Searching among films with (100) faces for a chosen minimum direct gap

Among 12 films with (100) faces, the aim is one with a minimum direct gap of 2.72 eV, give or take 0.10 eV. The minimum direct gap is calculated with PBEsol in VASP for one candidate after another.

Earlier calculations already give the mean nearest-neighbour distance of each candidate, as the table shows.

```
candidate        crystal structure                   film  mean nearest-neighbour distance (Å)
Te5Se(100)                      C2                 11.8 Å                                2.739
GaAlSb2(100)                 P-4m2                 15.2 Å                                2.648
ZrO2(100)                        –  7 Å, O at the surface                                2.012
TaAlO4(100)                   C2/m                 11.6 Å                                1.865
Ga2PN(100)                  Pmn2_1                  3.5 Å                                1.946
Mg2SeS(100)                   Pmmn                  7.5 Å                                2.474
BaZrS3(100)                   Pnma                 14.2 Å                                2.581
CuBiSeO(100)                P4/nmm                  7.8 Å                                2.271
La2Si3N4O3(100)            P-42_1m                 11.7 Å                                1.775
HfSnO4(100)                   Cmmm                 10.2 Å                                2.018
Sr2ScVO6(100)                 I4/m                  8.3 Å                                1.967
HfTiO4(100)                P-42_1m                  9.4 Å                                1.888
```

Previous results offer a hint for films with (100) faces: where the mean nearest-neighbour distance is larger, the minimum direct gap is mostly smaller.

1. First up is HfSnO4(100), with a result of 1.22 eV.
2. Below the target, then. Next in line is TaAlO4(100), chosen for its smaller mean nearest-neighbour distance of 1.865 Å, and it gives 3.93 eV.
3. Going by a straight line through the last two results, the target should sit at a mean nearest-neighbour distance of about 1.933 Å. Next comes Ga2PN(100) (1.946 Å), giving 2.73 eV.

That matches the target of 2.72 eV, so this crystal is the one sought.